Among 12 crystals that contain zirconium, we seek a Young's modulus of 194.79 GPa, allowing a deviation of 8.00 GPa. Calculations with PET-OMat-S in UPET proceed one candidate at a time. The table below lists the formation energy for every candidate, taken from earlier calculations.

| candidate | structure | formation energy (eV/atom) |
|---|---|---|
| Zr4Pd3PtSi3Ge | Pm | −1.0136 |
| ZrTaNbN3 | P3m1 | −1.2295 |
| Zr5HfN8 | R-3m | −1.6269 |
| Zr2Co2SbAs | R3m | −0.8024 |
| Zr2TaSi2 | P4/mbm | −0.8419 |
| Zr2CrCN2 | P-3m1 | −1.0512 |
| ZrWSe8 | P422 | −0.4908 |
| Zr3Ge3N8 | R-3m | −0.5971 |
| ZrHf4Ta5Si6 | P3 | −0.6135 |
| ZrCoSi2 | Pmn2_1 | −0.6411 |
| ZrTi4N5 | R-3m | −1.7579 |
| ZrHfAl4C5 | R3m | −0.4392 |

The choice of the next candidate follows a trend seen in earlier results for crystals that contain zirconium: a higher formation energy mostly comes with a lower Young's modulus. A first calculation, for ZrTaNbN3, returns 235.13 GPa. We are above the target and move to Zr4Pd3PtSi3Ge, whose formation energy of −1.0136 eV/atom is higher. This gives 207.55 GPa. Drawing a straight line through the two latest results, we expect the target at a formation energy of roughly −0.9137 eV/atom. Zr2TaSi2, with −0.8419 eV/atom, lies nearest among the rest. It yields 237.42 GPa. Against the rule of thumb, the result for Zr2TaSi2 moves away from the target. The formation energy is thus only part of the picture, and we go on. Since the result exceeds the target, the next candidate has a higher formation energy. We take ZrCoSi2 (−0.6411 eV/atom) and find 177.79 GPa. This result is too low, so we turn to a crystal with a lower formation energy: Zr2Co2SbAs, whose formation energy is −0.8024 eV/atom. It gives 197.03 GPa. This is the crystal the search looks for, and the search ends after five runs.